I look for an effective hole mass of 1.69 mₑ, within 0.09 mₑ, among 13 crystals of three elements. Each candidate is calculated separately with optB88-vdW in SIESTA. Structural relaxation was done separately, with PBEsol.

Each candidate's minimum direct gap, taken from earlier calculations, is shown below.

```
candidate           minimum direct gap (eV)
Sr6GaP5 (P6_3/mcm)                     1.22
HfTi3O8 (P2)                           2.79
Ta3SbO10 (Pmm2)                        1.65
Al4As3P (R3m)                          2.24
AlInS3 (C2/m)                          1.06
MgCrO4 (Cmcm)                          2.48
Zr3HfO8 (P2)                           4.36
HfZnO3 (R3c)                           3.82
Y3TaO7 (Cmcm)                          3.53
Ta3VO10 (Pm)                           1.54
Mg5Zn2O7 (R-3m)                        3.43
Cd5Te4Se (R3m)                         0.39
Rb4RuS4 (P-43m)                        0.39
```

Among crystals of three elements, a larger minimum direct gap has mostly gone with a larger effective hole mass in earlier results. This guides my choice. I start with Zr3HfO8. Its effective hole mass comes out at 2.21 mₑ. The result is above the target, so the next pick has a smaller minimum direct gap. That is Y3TaO7, with 3.53 eV, and it gives 1.75 mₑ. That is the crystal sought. I needed two runs to find it.